Screening crystals of space group I-4m2 by their minimum direct gap

In this example we search among 11 crystals of space group I-4m2. The goal is a minimum direct gap of 0.419 eV, within 0.090 eV. We run PBE calculations in VASP, one candidate after another. Here is a table of the mean nearest-neighbour distance for all candidates. The values come from earlier calculations.

| candidate | mean nearest-neighbour distance (Å) |
|---|---|
| Ga3AsP2 | 2.4079 |
| ScGeSbS4 | 2.6335 |
| Na2TiPbO4 | 2.1478 |
| TaAlO4 | 1.9508 |
| Al2TlP3 | 2.4303 |
| Mg3Se2S | 2.5357 |
| Cs5SrCaP3 | 3.4674 |
| Y2AlInN4 | 2.1730 |
| Al5Sb3As2 | 2.5999 |
| LaTaGe2O8 | 1.8760 |
| GaB2P3 | 2.0663 |

Earlier work on crystals of space group I-4m2 gives us a hint. If the mean nearest-neighbour distance is larger, the minimum direct gap is mostly smaller. We follow this hint when choosing.

1. Let us begin with Cs5SrCaP3. Its minimum direct gap is 0.308 eV.
2. The value lies below the target. The next candidate should have a smaller mean nearest-neighbour distance. ScGeSbS4 has 2.6335 Å, and it gives 0.381 eV.

So this crystal matches the target of 0.419 eV. We can stop the search now.